### Biaxial strain in its plane as a control parameter for the maximum zone-centre phonon frequency without LO shift of Pt3Te2 (single layer)

We want to find the biaxial strain in its plane at which Pt3Te2 (single layer) has a maximum zone-centre phonon frequency without LO shift of 200.5 cm⁻¹, to within 1.0 cm⁻¹. The calculations are done with PBE in VASP. Keep in mind that calculations are possible at -2, -1, 0, +1 and +2 % and at no other settings.

Run 1 is made at 0 %. Result: 194.6 cm⁻¹. The value is below the target. A single run does not show the direction, so we try -2 % next and obtain 181.0 cm⁻¹. A straight line through the two latest points gives about +0.9 %. We run the nearest available setting, +1 %, and get 200.2 cm⁻¹. The result is within the tolerance, which completes the search. In total we made three runs.

The following table summarises the runs in the sequence in which they were performed.

\begin{tabular}{lr}
\hline
strain (\%) & max. phonon at Γ, no LO shift (cm⁻¹) \\
\hline
0 & 194.6 \\
-2 & 181.0 \\
1 & 200.2 \\
\hline
\end{tabular}